Finding the strain along [11-20] under uniaxial stress that gives Se (P3_221) a chosen band gap

Using FLEUR MaX-R8.1 with WC, we search for the strain along [11-20] under uniaxial stress at which Se (P3_221) reaches a band gap of 0.432 eV, within 0.004 eV. The crystal structures were relaxed beforehand with PBE+D3(BJ), a different method from the one used for these values. Calculations are available only at the following settings: -0.8, 0, +0.8 and +1.6 %.

At 0 %, the first calculation gives 0.401 eV.

Too low, then. One result alone does not show the direction, so the next run is at +1.6 %. The result is 0.458 eV.

A linear estimate from the last two runs puts the target at about +0.87 %. The nearest setting we can use is +0.8 %, and it gives 0.429 eV.

The result lies within the tolerance, so no further runs are needed.